Goal: a Debye temperature of 1073 K, within 30 K, among 12 crystals of three elements. One candidate per run, calculated with PBEsol in Quantum ESPRESSO. Earlier calculations give the volume per atom of each candidate:

```json
[
  {"candidate": "Ti2MoB6 (R-3m)", "volume per atom (Å³)": 8.40},
  {"candidate": "MgZn2O3 (P3m1)", "volume per atom (Å³)": 11.81},
  {"candidate": "La3PbC (Pm-3m)", "volume per atom (Å³)": 27.65},
  {"candidate": "Si3GeO8 (Cmmm)", "volume per atom (Å³)": 8.24},
  {"candidate": "LiIn2Pd (Heusler)", "volume per atom (Å³)": 17.21},
  {"candidate": "CaZrO3 (cubic perovskite)", "volume per atom (Å³)": 13.74},
  {"candidate": "KTaO3 (cubic perovskite)", "volume per atom (Å³)": 12.67},
  {"candidate": "PbIF (P4/nmm)", "volume per atom (Å³)": 26.18},
  {"candidate": "Ta2AlB6 (R-3m)", "volume per atom (Å³)": 8.85},
  {"candidate": "MgCdTe2 (Cm)", "volume per atom (Å³)": 33.87},
  {"candidate": "SrHCl (P6_3/mmc)", "volume per atom (Å³)": 19.10},
  {"candidate": "RuSiO4 (I4_1md)", "volume per atom (Å³)": 9.08}
]
```

Within crystals of three elements, candidates with a larger volume per atom have mostly shown a lower Debye temperature in earlier results, which directs the selection.

1. The first candidate is MgCdTe2, with a Debye temperature of 165 K.
2. To raise the result, RuSiO4 is tried, with a smaller volume per atom of 9.08 Å³. It gives 804 K.
3. Next, with a smaller volume per atom: Ti2MoB6 (8.40 Å³), giving 1074 K.

This is the crystal being looked for. The search ends after three runs.